### Tuning the density of PbS (rock salt) through the pressure

To find where the density of PbS (rock salt) equals 7.57 g/cm³ within 0.02 g/cm³, we vary the pressure and calculate each setting with r2SCAN in VASP 6.6.1. We compute this quantity only at 0, 1, 2 and 3 GPa.

A first calculation at 2 GPa gives 7.70 g/cm³.

So far the value is too high. The known trend that pressure raises the density points toward 1 GPa, and the run there produces 7.58 g/cm³. This run satisfies the tolerance and completes the search.